The aim is to find the biaxial strain in the (001) plane that brings the mean nearest-neighbour distance of MnGa4 (Im-3m) to 2.404 Å, within 0.002 Å. This is done by a sequence of calculations with PBEsol in VASP 6.6.1. The settings open to calculation are restricted to 0, +1.2, +2.4 and +3.6 %.

A value of 2.417 Å results from the first run, at +2.4 %.

The value obtained so far is too high. Since stretching a crystal usually moves its atoms apart, the next run is made at +1.2 %, which gives 2.403 Å.

Since this falls within the tolerance, the search is complete, two runs having been made.

By interpolation between the calculated points, exactly 2.404 Å would be obtained at about +1.29 %.